This section searches 13 crystals that contain selenium for one whose density is 6.192 g/cm³, within 0.100 g/cm³. Each candidate is calculated separately with r2SCAN in VASP. Known values of the mean atomic mass for all candidates are given in the table.

| candidate | mean atomic mass (u) |
|---|---|
| InSe (NiAs type) | 97 |
| Ga2Se3 (R-3c) | 75 |
| CaSe (rock salt) | 60 |
| CuAgSe (Cmcm) | 83 |
| Sc2AgAsSe2 (I-4m2) | 72 |
| Be3Cd3SeS5 (P3m1) | 50 |
| Sn5Te2Se3 (R-3m) | 109 |
| Zn2TeSe (P4/mmm) | 84 |
| Zn3HgTeSe3 (Cm) | 95 |
| ZnCd2Te2Se (I-4m2) | 104 |
| Cd10Te3Se5S2 (Pm) | 98 |
| SiSe2 (I-42d) | 62 |
| Pb8TeSe7 (C2/m) | 146 |

In selecting candidates, use was made of the observation that crystals that contain selenium with a higher mean atomic mass mostly have a higher density, according to earlier results. For the first candidate, Cd10Te3Se5S2, the density comes out as 5.444 g/cm³. Since the result is too low, Sn5Te2Se3 is chosen next for its higher mean atomic mass of 109 u. Its calculated value is 6.177 g/cm³. Its value lies within the tolerance, and it is thus the crystal sought.